We searched for the pressure at which the volume per atom of In4NiCu7 (P-3m1) equals 13.7 Å³ to within 0.1 Å³. All runs used r2SCAN as implemented in VASP. The accessible settings are restricted to 0, 4, 8, 12 and 16 GPa.

The starting point was 0 GPa, which gave 14.6 Å³. So far the result is too high. It is known that pressure lowers the volume per atom. The search therefore moves to 8 GPa. There the value is 13.8 Å³. This lies within the tolerance of the target value. No further runs are needed.